For AlCu (P4/mmm), which biaxial strain in the (110) plane brings the mean nearest-neighbour distance to 2.5596 Å, give or take 0.0030 Å? We find out by running PBE in VASP. Calculations can be done at -2, -1, 0, +1 and +2 % and at no other settings.

A first run at 0 % comes out at 2.6099 Å. The current value is too high. From physics, stretching a crystal usually moves its atoms apart, so the search moves on to −2 %. The result is 2.5575 Å. This is within the tolerance, and no further runs are needed. Interpolated between the runs, the setting for exactly 2.5596 Å comes out near −1.92 %.